This entry determines the share of Li replaced by Na at which LiAlO2 (P4_12_12) attains a volume per atom of 12.54 Å³, within a tolerance of 0.10 Å³. The calculations use PBE and were run in the unnamed plane-wave code. Calculations can be performed only at the following settings: 0, 25, 50, 75 and 100 %.

Starting at 25 %, one obtains 11.35 Å³. The result lies below the target. To establish which way to move, a second run is made at 0 %, yielding 10.74 Å³. On a linear estimate from the preceding two runs, the target should be met near 74 %. The next run is at 75 %, the nearest setting available, and gives 12.47 Å³. It agrees with the target of 12.54 Å³ within the tolerance, which concludes the search.